**Screening crystals of space group R3m by volume per atom**

This section describes a search over 12 crystals of space group R3m. The target is a volume per atom of 32.451 Å³, with a tolerance of 0.900 Å³, and each volume per atom is computed with PBE in GPAW 26.7.0, one candidate at a time.

For every candidate we already know the mean atomic mass, as listed below.

| candidate | mean atomic mass (u) |
|---|---|
| ZrAlSiC | 40 |
| TiGe2N4 | 36 |
| SnPbSbP | 120 |
| MgPbSe2 | 97 |
| Hg2SbCl | 140 |
| MgZnSe2 | 62 |
| PbCO3 | 53 |
| MgSnN2 | 43 |
| CuSbSe2 | 86 |
| ScGaO3 | 33 |
| InBSb2 | 92 |
| AlBSbAs | 59 |

Earlier results suggest a useful rule for crystals of space group R3m: those with a higher mean atomic mass mostly have a larger volume per atom. The search followed this rule. The search begins with ZrAlSiC. Its volume per atom is 14.712 Å³. Since the value is too low, the next choice is MgPbSe2, with a higher mean atomic mass of 97 u. Its result is 32.950 Å³. This crystal is the one the search was after. Finding it took two runs in total.